Which of 12 crystals of three elements has a maximum zone-centre phonon frequency without LO shift of 273 cm⁻¹, within 30 cm⁻¹? We calculate the maximum zone-centre phonon frequency without LO shift one candidate at a time with PET-OMat-S in UPET.

Earlier calculations provide the following volumes per atom for the candidates.

```
candidate          volume per atom (Å³)
WMoSi4 (C2/m)                      13.6
Sc2ZnPb (P4/mmm)                   21.7
Ti3Cu7Mo3 (R3m)                    13.7
Al2CoCu (P4/mmm)                   12.4
Sc3AlCu2 (P4/mmm)                  18.0
Sc3In2N5 (R-3m)                    12.1
BaZrPt4 (F-43m)                    19.7
HfVO4 (Cm)                         13.6
V3CN2 (C2/m)                        8.9
Hf3Si3N8 (R-3m)                    11.0
SmBiTe (P4/nmm)                    31.3
Fe2Co3Ni2 (I4mm)                   11.1
```

Among crystals of three elements, a larger volume per atom has mostly gone with a lower maximum zone-centre phonon frequency without LO shift in earlier results. We use this to pick candidates.

Starting with BaZrPt4, we obtain a maximum zone-centre phonon frequency without LO shift of 204 cm⁻¹.

Since the value falls short, we try Sc3AlCu2, whose volume per atom is smaller at 18.0 Å³. It gives 277 cm⁻¹.

This crystal fits the search, and no further candidates need to be checked.